Calculations with LDA in CP2K 2026.2 are used to find, among 12 crystals of three elements, one whose maximum zone-centre phonon frequency without LO shift equals 354 cm⁻¹ within 30 cm⁻¹. One candidate is calculated at a time.

Each candidate's volume per atom has already been calculated. The values are given in the table below.

| candidate | volume per atom (Å³) |
|---|---|
| B2SbN3 (P6_3/mcm) | 10.55 |
| Bi2Te2S (R3m) | 29.83 |
| Ca2AsCl (P3m1) | 28.19 |
| Si4GeSn (I-4m2) | 21.86 |
| AlCuAg (P3m1) | 14.18 |
| Ca2CdSb (Amm2) | 27.84 |
| InBN2 (P-4m2) | 9.77 |
| Al2GaN3 (Immm) | 8.47 |
| AlSb2P3 (I-4m2) | 24.38 |
| GeBi2Se4 (R-3m) | 24.30 |
| GaInSe2 (P-6m2) | 26.03 |
| InAlSb2 (R3m) | 30.96 |

In earlier results for crystals of three elements, the maximum zone-centre phonon frequency without LO shift was mostly lower when the volume per atom was larger. This tendency is used to select among the candidates.

The search starts with Si4GeSn, which gives 473 cm⁻¹. The value is above the target. Next comes a crystal with a larger volume per atom: AlSb2P3, at 24.38 Å³. Its result is 433 cm⁻¹. A linear estimate from the last two results places the target near a volume per atom of 29.36 Å³. The closest remaining candidate is Bi2Te2S, at 29.83 Å³, which yields 199 cm⁻¹. On a straight line through the last two points, the target corresponds to a volume per atom of approximately 26.22 Å³. The nearest remaining crystal, GaInSe2 (26.03 Å³), gives 298 cm⁻¹. The search ended without a match. Taken together, the results so far and the search rule place the wanted crystal at a volume per atom between 24.38 Å³ and 26.03 Å³, but none of the untried candidates falls in that range. The closest result was that of GaInSe2, at 298 cm⁻¹.